### Biaxial strain in the (110) plane needed to reach a target maximum zone-centre phonon frequency without LO shift in Sc2AlN3 (I4/mmm)

The task is to find the biaxial strain in the (110) plane at which Sc2AlN3 (I4/mmm) has a maximum zone-centre phonon frequency without LO shift of 660 cm⁻¹, to within 4 cm⁻¹. The calculations use PBE in VASP. Calculations are available only at the following settings: -2.4, -1.2, 0, +1.2 and +2.4 %.

The first run, at 0 %, gives 701 cm⁻¹.

The value is above the target. One run alone does not show the direction, so we try +2.4 % next and obtain 662 cm⁻¹.

This is close enough to 660 cm⁻¹ to stop, after two runs in total.